A volume per atom of 19.2 Å³, within 0.5 Å³, was sought among 10 crystals of three elements by calculating one candidate at a time with PBE in VASP. For all candidates, the mean atomic mass is known in advance, as listed below.

```
candidate,structure,mean atomic mass (u)
NaAl2O3,Cm,20.8
CuSbSe4,P4mm,83.5
K2TaO3,P6/mmm,51.2
Li3NbP2,P6/mmm,29.3
TiH2Cl,P4/mmm,21.3
Sc2GaN3,P6/mmm,33.6
NbOs2Te3,P-3m1,142.7
Li2SiN3,P6/mmm,14.0
Mg2BeS3,P-62m,25.6
CaGaI3,P6_3/mmc,98.1
```

The selection was guided by earlier results for crystals of three elements, in which a higher mean atomic mass is mostly accompanied by a larger volume per atom.

For Li3NbP2, the first candidate, the calculation gave 13.2 Å³. Too low a result led to the choice of a crystal with a higher mean atomic mass, namely K2TaO3 (51.2 u), which yielded 19.3 Å³. This crystal was therefore identified as the one sought, after two runs.